The aim here is to find the strain along [1-100] under uniaxial stress at which the volume per atom of Pb4Sb2Te2S5 (R-3m) reaches 27.611 Å³, within 0.010 Å³. This is done with calculations using vdW-DF-cx in SIESTA 5.4.2. Calculations can only be carried out at the following settings: -2.4, -1.6, -0.8 and 0 %.

A first run is made at 0 %, and it gives 27.865 Å³. Because stretching a crystal usually gives it more volume, and the value at this point is too high, it makes sense to move to -0.8 %. This run gave 27.776 Å³. A straight line through the last two runs reaches the target at about -2.28 %. The nearest setting available is -2.4 %, which gives 27.612 Å³. This meets the target of 27.611 Å³ within the tolerance, and the search ends.